Which of 13 crystals that contain cobalt has a Young's modulus of 137.43 GPa, within 8.00 GPa? To answer this, I calculated the Young's modulus of one candidate after another with PET-OMat-S in UPET.

Earlier calculations provide the volume per atom for each candidate, as listed in the following table.

| candidate | volume per atom (Å³) |
|---|---|
| CoW3Si8 (Immm) | 13.390 |
| CoAgSn2 (P-3m1) | 20.316 |
| Co3Rh2Ir (Cm) | 12.700 |
| Co8NiMo (P3m1) | 11.377 |
| CoPO4 (P3_121) | 14.182 |
| Al2CoNi (Heusler) | 11.867 |
| CoIrRuSi6 (P3m1) | 14.598 |
| Co2NiCu (P3m1) | 11.049 |
| TaCoCuIr (Pmmm) | 13.604 |
| Sc4FeCo3Rh4 (P2/m) | 15.237 |
| Co3PtSi8 (Pmmm) | 13.661 |
| Mn3Co5 (Im-3m) | 11.617 |
| Co5Pt (P2/m) | 11.830 |

Earlier results for crystals that contain cobalt show that those with a larger volume per atom mostly have a lower Young's modulus. I used this to guide the choice of the next candidate.

The Young's modulus of Co3Rh2Ir, the first candidate, is 250.43 GPa. To bring the result down, I turned to Sc4FeCo3Rh4, which has a larger volume per atom of 15.237 Å³. Its result is 140.80 GPa. This crystal is therefore the one I was looking for.